Among 9 crystals that contain titanium, we seek one with a formation energy of −1.3354 eV/atom to within 0.0400 eV/atom, calculating the formation energy with PET-MAD-S 1.6 in UPET 0.3.1 for one candidate at a time. The volume per atom of each candidate, known from earlier calculations, is listed below.

| candidate | structure | volume per atom (Å³) |
|---|---|---|
| Zr2TiNbSi4 | Pmmm | 16.69 |
| Ti4AlSiN2 | P-6m2 | 12.78 |
| TiPd | R-3m | 15.50 |
| TiCu2HgTe4 | I-42m | 29.03 |
| Ti2VWSi8 | C222 | 13.30 |
| HfTiV2Si4 | Pmmm | 14.27 |
| ZrHfTi2N4 | P2/m | 10.73 |
| Ti4Ta2WMoSi8 | Amm2 | 14.77 |
| Ti2Pb2P3Cl3 | P-6m2 | 20.98 |

Among crystals that contain titanium, previous calculations show that a larger volume per atom generally accompanies a higher formation energy. The selection is informed by this correlation.

The initial calculation, for HfTiV2Si4, returns a formation energy of −0.3294 eV/atom.

The result is above the target, so Ti4AlSiN2, with a smaller volume per atom of 12.78 Å³, is calculated next and gives −1.3216 eV/atom.

This crystal thus satisfies the target, and the search ends after two runs in total.